You wanted to know at which pressure As2H2C9S2Cl2 (P-1) has a minimum direct gap of 2.01 eV, to within 0.01 eV. I ran RS-DDH in the unnamed plane-wave code at several settings to find out. These calculations start from structures that had already been relaxed with r2SCAN+D3(BJ). Keep in mind that the calculations can only be done at 0, 0.5, 1 and 2 GPa.

The run at 0 GPa came first, with 2.13 eV.

After the first result came back too high at an end of the range, the search could only go one way. 0.5 GPa was next in line and returned 2.08 eV.

The last two runs, joined by a straight line, point to roughly 1.20 GPa. I used 1 GPa, the closest available, and it gave 2.05 eV.

A straight line through the last two runs reaches the target at about 1.67 GPa. The nearest setting available is 2 GPa, which gave 2.01 eV.

With that, the target of 2.01 eV is met within the tolerance, and the search is done.